The task is to find the pressure that brings the volume per atom of MgZnNi (Imma) to 12.782 Å³ within 0.060 Å³. To this end, calculations were performed with PBEsol in VASP 6.6.1. The available settings are limited to 0, 3, 6, 9 and 12 GPa, and calculations at intermediate values are not possible.

The initial run was made at 6 GPa and produced 13.361 Å³.
Because pressure lowers the volume per atom, a value that is too high indicates which side of the range to pursue. The run at 9 GPa was chosen on that basis and yields 13.078 Å³.
On a straight-line estimate through the last two results, the target lies at about 12.1 GPa. The next run was therefore made at 12 GPa, the nearest possible setting, and gave 12.824 Å³.
This lies within the tolerance of the target, and the search is concluded after three runs.